Which biaxial strain in the (110) plane gives TiC (rock salt) the phonon-limited resistivity at 300 K I want

This page records a search for the biaxial strain in the (110) plane that brings the phonon-limited resistivity at 300 K of TiC (rock salt) to 13.33 μΩ cm (tolerance 0.08 μΩ cm), using PBEsol in the unnamed plane-wave code. Runs are possible at -0.8, 0, +0.8 and +1.6 % and at no other settings.

Starting at 0 %, I get 12.44 μΩ cm.
That is too low, and one run does not show which way to go, so I tried +1.6 %. It gives 13.36 μΩ cm.
This run meets the target. The answer is +1.6 %, giving 13.36 μΩ cm.